Finding the strain along [001] under uniaxial stress that gives Cs2SnI6 (Fm-3m) a chosen volume per atom

The task is to find the strain along [001] under uniaxial stress at which the volume per atom of Cs2SnI6 (Fm-3m) reaches 45.86 Å³, within 0.03 Å³. We answer this with r2SCAN calculations in VASP. Calculations are available only at the following settings: -2, -1, 0, +1 and +2 %.

The search begins with a run at 0 %, which gives 46.06 Å³. So far the result is too high, and stretching a crystal usually gives it more volume. The search therefore moves to -1 %, on the side that corrects this, and obtains 45.97 Å³.

The linear estimate from the last two runs is about -2.2 %, so the next run is at -2 %, the nearest available setting. It gives 45.87 Å³. Since this is close enough to 45.86 Å³, within the tolerance, no further runs are needed. The search took three runs in total.

The runs from this workflow are gathered in the table below, in the order of execution.

| strain (%) | volume per atom (Å³) |
|---|---|
| 0 | 46.06 |
| -1 | 45.97 |
| -2 | 45.87 |